We sought the biaxial strain in the (100) plane at which the minimum optical phonon frequency of Mg2AlCuSe4 (I-42m) reaches 61.99 cm⁻¹, within 0.50 cm⁻¹, using SOGGA calculations in VASP. Runs can be carried out only at -3, -1.5, 0, +1.5 and +3 %, with no intermediate settings.

The search starts at -1.5 % with a result of 53.97 cm⁻¹. This is too low, and since a single run does not show which direction to take, a second run was made at 0 %, giving 56.59 cm⁻¹. From a straight line through the last two points, the target should lie at roughly +3.1 %. The run at +3 %, the nearest setting available, yields 61.74 cm⁻¹. This agrees with the target of 61.99 cm⁻¹ within the tolerance, and the search therefore ends here.